The search covers 13 crystals of space group Pmm2 that contain germanium and looks for a density of 4.26 g/cm³ ± 0.20 g/cm³. Each candidate gets its own PET-OMAD-S calculation in UPET.

Already known for each candidate is the mean atomic mass, listed here:

| candidate | mean atomic mass (u) |
|---|---|
| SiGeSn | 73.14 |
| ZrSi3Ge3C | 50.67 |
| HfNbSiGe | 93.03 |
| ZrSi3Ge4 | 58.25 |
| TiNbSiGe | 60.37 |
| MoGeSnC | 74.83 |
| GePb6C5 | 114.66 |
| HfVSiGe | 82.54 |
| Si7Ge | 33.65 |
| ZrNbSiGe | 71.21 |
| TiWSiGe | 83.11 |
| TaW3Si3Ge | 111.17 |
| SiGeSnPb | 106.66 |

The choice follows a trend seen in earlier results for crystals of space group Pmm2 that contain germanium. Those with a higher mean atomic mass mostly have a higher density.

For HfVSiGe, the first candidate, the calculation gives 8.81 g/cm³.

The result exceeds the target. We move to a lower mean atomic mass and pick Si7Ge (33.65 u), which gives 2.75 g/cm³.

By a straight line through the last two results, the target lies near a mean atomic mass of 45.83 u. Closest among those left is ZrSi3Ge3C with 50.67 u, and it gives 4.33 g/cm³.

This is the crystal sought. The search takes three runs in all.